### Search among crystals of space group I-4m2 for a prescribed mean nearest-neighbour distance

Among 12 crystals of space group I-4m2, one with a mean nearest-neighbour distance of 2.7130 Å, within 0.0300 Å, is sought. The mean nearest-neighbour distance is calculated for one candidate at a time at the PBEsol level with SIESTA. The following table gives the mean atomic mass of each candidate, which is known in advance.

```
candidate     mean atomic mass (u)
In5As2P3                        82
In5As2N3                        77
Ga3AsP2                         58
Sn4Pb                          136
ScGaIn2N4                       50
MgCuNCl                         34
Mg7Se2S5                        35
LaMnRuSi2                       70
Li2FeCuO4                       25
Al2Ga2InP5                      46
Mg3Hg2Te5                      111
Al2Ga3Sb2As3                    73
```

The choice of candidates is guided by earlier results for crystals of space group I-4m2, in which those with a higher mean atomic mass mostly show a larger mean nearest-neighbour distance.

Al2Ga3Sb2As3 is calculated first and gives 2.5293 Å. A higher mean atomic mass is sought next because the value is too low, and In5As2P3, with a mean atomic mass of 82 u, gives 2.5862 Å. The target is estimated at a mean atomic mass of about 102 u by a straight line through the last two points, and Mg3Hg2Te5, with 111 u, is the closest remaining choice. It gives 2.8187 Å. The wanted crystal could not be located among the candidates examined. It is inferred from the results and the governing rule that its mean atomic mass lies between 82 u and 111 u, a range in which no untried candidate is found. Across the three runs performed, the closest value, 2.8187 Å, was computed for Mg3Hg2Te5.